### Crystals of space group P4/mmm that contain rhodium screened by formation energy

The question was which of 12 crystals of space group P4/mmm that contain rhodium had a formation energy of −0.83 eV/atom, within 0.03 eV/atom. It was answered by LDA calculations in VASP, one candidate after another. Each candidate's mean atomic mass was known beforehand, as listed here.

```
candidate	mean atomic mass (u)
Al3Cu2Rh	51.8
AlCuRh2	74.1
Al3Ni2Rh	50.2
Al3RhRu2	64.3
RhW	143.4
TaRhW2	162.9
Al2PtRh	88.0
MnRh	78.9
Rh2WMo	121.4
Al4Ni2AgRh	54.5
TaAl2Rh	84.5
Al2CoRh	54.0
```

Among crystals of space group P4/mmm that contain rhodium, a higher mean atomic mass mostly went with a higher formation energy in earlier results, and the search made use of this.

First, RhW was calculated, giving −0.19 eV/atom. Since the value was too high, AlCuRh2 was calculated next, as its mean atomic mass of 74.1 u was lower. The result was −0.52 eV/atom. The result was above the target, and the next candidate was chosen with a lower mean atomic mass. This was Al3Ni2Rh (50.2 u), which gave −0.83 eV/atom. With this, the crystal matching −0.83 eV/atom had been found, after three runs.